I looked for the biaxial strain in the (0001) plane that brings the effective hole mass of NaCNO (R3m) to 2.458 mₑ, within 0.007 mₑ, using r2SCAN in GPAW and trying one setting after another. The settings open to us are -1.5, -0.75, 0, +0.75 and +1.5 %, and no other values can be run.

To begin with I tried 0 %, which gave 2.380 mₑ. This was below the target, but with only one run I could not tell which direction to take, so I tried +0.75 % next and got 2.401 mₑ. Since the last step helped but did not go far enough, I pushed on to +1.5 %, where the result was 2.455 mₑ. Since this lies within the tolerance, the search was complete after three runs.